The aim here is to find the biaxial strain in the (001) plane at which ZrHfO4 (Pc) attains a minimum direct gap of 4.201 eV, to within 0.004 eV. The minimum direct gap is computed with PBEsol in VASP. No settings other than -1.5, -1, -0.5 and 0 % were considered in the runs.

A first calculation at 0 % gives a value of 4.220 eV. With the extreme setting already giving too high a value, the search can only proceed in one direction. The next run therefore uses -0.5 %, and the value it gives is 4.201 eV. That result is close enough to the target, so no further runs are needed. In total the search took two runs.